**Exercise: the volume per atom of ScRu (CsCl type) as a function of the biaxial strain in the (001) plane**

Problem: at which biaxial strain in the (001) plane does the volume per atom of ScRu (CsCl type) reach 16.47 Å³, within 0.02 Å³? We answer this with r2SCAN calculations in the unnamed code. Calculations are available only at the following settings: -1, -0.5, 0, +0.5 and +1 %.

At 0 %, the first result is 16.28 Å³.

So far the result is too low. We know that stretching a crystal usually gives it more volume. Following that, the next run uses +1 % and yields 16.48 Å³.

Since this result is within the tolerance of the target, no further run is needed.